Finding a given density among crystals of space group P4/mmm

Goal: a density of 9.03 g/cm³, within 0.20 g/cm³, among 13 crystals of space group P4/mmm. Method MACE-MPA-0, program MACE, one crystal per run.

Mean atomic mass is available for every candidate:

```json
[
  {"candidate": "HfNiGe5", "mean atomic mass (u)": 85.8},
  {"candidate": "BaHf3O6", "mean atomic mass (u)": 76.9},
  {"candidate": "LaTiTeO2", "mean atomic mass (u)": 69.3},
  {"candidate": "Fe4CoNi2Cu", "mean atomic mass (u)": 57.9},
  {"candidate": "LaLuSc2O6", "mean atomic mass (u)": 50.0},
  {"candidate": "VMoN2", "mean atomic mass (u)": 43.7},
  {"candidate": "ZnGa2GeO6", "mean atomic mass (u)": 37.3},
  {"candidate": "La2CdSiO6", "mean atomic mass (u)": 51.4},
  {"candidate": "YSc2InN4", "mean atomic mass (u)": 43.7},
  {"candidate": "AlIrBi2O6", "mean atomic mass (u)": 73.3},
  {"candidate": "Ba3CaP2O", "mean atomic mass (u)": 75.7},
  {"candidate": "NaCa2Sb3O10", "mean atomic mass (u)": 39.3},
  {"candidate": "SrMgS2", "mean atomic mass (u)": 44.0}
]
```

Previous results for crystals of space group P4/mmm: higher mean atomic mass, mostly higher density. Used to order the candidates.

Began with NaCa2Sb3O10, which gives 4.50 g/cm³. This is too low, so the next candidate has a higher mean atomic mass: BaHf3O6, with 76.9 u. It gives 8.93 g/cm³. That meets the target of 9.03 g/cm³, so this crystal is the one looked for. Stopped after two runs.